The question is which of 12 crystals that contain barium has a formation energy of −2.94 eV/atom, within 0.10 eV/atom. I calculate the formation energy with PBEsol in GPAW, one candidate at a time. From earlier calculations I already have the volume per atom of every candidate. They are listed here.

```
candidate     structure  volume per atom (Å³)
BaLu2Ta           P-6m2                 27.51
BaSr2CdSiGe4         Cm                 25.32
BaSrNb4O12         P2/m                 14.78
Ba3P2S8           P-3m1                 24.77
BaHgTe2            R-3m                 34.46
BaAl4            I4/mmm                 23.05
Ba2HfTiO6        P4/mmm                 13.54
BaPtSi            P2_13                 24.33
BaZrO3             Imma                 14.59
Ba3SrTaNbO9        P3m1                 15.46
Ba2NaReO6         Fm-3m                 14.13
BaNbMnBi2         I-4m2                 27.01
```

My choice follows a trend from earlier results for crystals that contain barium: a larger volume per atom mostly means a higher formation energy.

The first calculation, for BaHgTe2, gives a formation energy of −0.76 eV/atom. Above the target, so next comes BaPtSi, whose volume per atom is smaller at 24.33 Å³. It gives −0.95 eV/atom. That is too high, so the next candidate should have a smaller volume per atom. I chose BaZrO3, whose volume per atom is 14.59 Å³. It gives −3.38 eV/atom. The straight line through the last two results meets the target near a volume per atom of 16.35 Å³, so I ran Ba3SrTaNbO9, whose volume per atom of 15.46 Å³ is the closest left. It gives −3.01 eV/atom. That matches the target of −2.94 eV/atom, and the search ends after four runs.